How the strain along [100] under uniaxial stress controls the uniaxial stress of Ni8W (I4/mmm)

The task is to find the strain along [100] under uniaxial stress that brings the uniaxial stress of Ni8W (I4/mmm) to −5.7 GPa, within 0.8 GPa. Each run is a calculation with MEAM in LAMMPS. Calculations are available only at the following settings: -2.4, -1.2, +1.2 and +2.4 %.

The first run, at +2.4 %, gives 5.1 GPa. So far the result is too high. It is known that more stretching needs more tensile stress. The search therefore moves to +1.2 %. The value there is 2.8 GPa. Drawing a straight line through the last two points, we expect the target near −3.2 %. The run at −2.4 %, the nearest setting, gives −7.5 GPa. Since the target falls between the values at −2.4 % and +1.2 %, the next setting is −1.2 %. It yields −3.4 GPa. No available setting meets the target. The results for −2.4 % and −1.2 % enclose −5.7 GPa, yet both fall outside the tolerance. Of these, −2.4 % comes nearest, with −7.5 GPa. Linear interpolation places the target at about −1.9 %.